At what strain along [010] under uniaxial stress does the density of states near the Fermi level of Ti2As3P2I3 (Cm) reach 0.393 states/eV per atom, to within 0.001 states/eV per atom? Calculations with PBE+D3(BJ) in GPAW 26.7.0 answer the question. Only certain settings are open to the calculations here, namely -3, -1.5, 0, +1.5 and +3 %.

A first calculation at 0 % comes out at 0.413 states/eV per atom. Too high, then. Since one result says nothing about the direction of change, a further run follows at +3 %, producing 0.496 states/eV per atom.

That was the wrong direction, so the next run is on the other side, at -3 %, and gives 0.390 states/eV per atom. The target lies between the results at -3 % and 0 %, so the next run is at -1.5 %, between the two. It gives 0.395 states/eV per atom. No setting meets the target of 0.393 states/eV per atom. It lies between the values for the adjacent settings -3 % and -1.5 %, and both fall outside the tolerance. -1.5 % comes closest, with 0.395 states/eV per atom. A simple linear interpolation puts the crossing point at around -2.1 %.